**Screening crystals of space group P3m1 that contain carbon for a target density**

The search covers 12 crystals of space group P3m1 that contain carbon for a density of 6.243 g/cm³ ± 0.300 g/cm³. Each candidate is calculated separately with r2SCAN in the unnamed plane-wave code. Candidates and their mean atomic mass, known beforehand:

| candidate | mean atomic mass (u) |
|---|---|
| Si2C | 23 |
| TaWMoC3 | 83 |
| ZrMoC2 | 53 |
| TiTaC | 80 |
| HfTi2CN2 | 52 |
| MoGeC2 | 48 |
| ZrWC | 96 |
| Ti2NbAlC2 | 40 |
| VW3CN3 | 82 |
| Ti3Nb3C4 | 47 |
| NbSi2C3 | 31 |
| Nb3VC2 | 59 |

For crystals of space group P3m1 that contain carbon, earlier results link a higher mean atomic mass to a higher density in most cases. This trend guides which candidate comes next.

1. The first candidate is TaWMoC3, with a density of 12.945 g/cm³.
2. The result is above target. Next is Ti2NbAlC2, with a lower mean atomic mass of 40 u, giving 5.123 g/cm³.
3. From a straight line through the last two points, the target lies at a mean atomic mass of roughly 46 u. Ti3Nb3C4, with 47 u, comes closest and gives 6.091 g/cm³.

With this result inside the tolerance, this crystal is the answer. The search ends.